We had 9 crystals of space group R3 and wanted one with a volume per atom of 10.95 Å³, give or take 0.20 Å³. Each candidate took its own PBE calculation in ABINIT, one after the other.

The table below gave the mean atomic mass of each candidate, known before the search started.

```json
[
  {"candidate": "Al4NiPt3", "mean atomic mass (u)": 94.0},
  {"candidate": "Li2MoSnO6", "mean atomic mass (u)": 32.5},
  {"candidate": "Ru4Si3Pb", "mean atomic mass (u)": 87.0},
  {"candidate": "MgZnSi2O6", "mean atomic mass (u)": 24.2},
  {"candidate": "Ca3Ga3Ge2SnH3", "mean atomic mass (u)": 49.7},
  {"candidate": "LuY2ScO6", "mean atomic mass (u)": 49.4},
  {"candidate": "NaTi2BiO6", "mean atomic mass (u)": 42.4},
  {"candidate": "ScIn3O6", "mean atomic mass (u)": 48.5},
  {"candidate": "GaIn3O6", "mean atomic mass (u)": 51.0}
]
```

Earlier work on crystals of space group R3 had shown that a higher mean atomic mass mostly meant a larger volume per atom, so we chose accordingly. First up was Al4NiPt3. Its volume per atom was 14.31 Å³. That was too high, so the next crystal had a lower mean atomic mass. It was GaIn3O6, with 51.0 u, and it gave 12.38 Å³. To bring the value down, the next pick had a lower mean atomic mass. It was NaTi2BiO6, whose mean atomic mass was 42.4 u, and the result was 12.13 Å³. It was too high, so we went for a crystal with a lower mean atomic mass. That was Li2MoSnO6, at 32.5 u, and it came out at 10.72 Å³. Here is how this one ended. We were aiming for 10.95 Å³, and by then the results and the search rule had narrowed the mean atomic mass to the range from 32.5 u to 42.4 u. None of the candidates still untried fell inside it, so the search stopped. The closest value came from Li2MoSnO6, with 10.72 Å³.